## Finding a target band gap among crystals that contain selenium

Which of 11 crystals that contain selenium has a band gap of 4.10 eV, within 0.20 eV? The band gap is calculated for one candidate at a time, with HSE06 in VASP 6.6.1. The geometry was not relaxed here. That step used r2SCAN beforehand.

For every candidate, the mean atomic mass is known in advance:

```
candidate            mean atomic mass (u)
Ca2SeS (P-4m2)                         48
Cd4HgSe5 (I-4m2)                      105
Mg5Se4S (Immm)                         47
Al2TeSe4 (I4/m)                        71
BeCdSe2 (P-4m2)                        70
TlSe (NiAs type)                      142
InPbAsSe (R3m)                        119
MnSeO3 (Pnma)                          36
Cd2Cu4Si2TeSe7 (Cm)                    76
Cd5Te4Se (I4/mmm)                     115
Pt2SeS (P4/mmm)                       125
```

Earlier results for crystals that contain selenium show a trend. Those with a higher mean atomic mass mostly have a smaller band gap. This guides the choice. First up: Cd5Te4Se, with a band gap of 0.00 eV. The value is below the target. Next is MnSeO3, with a lower mean atomic mass of 36 u. It gives 4.19 eV. That is close enough to 4.10 eV. The search ends after two runs.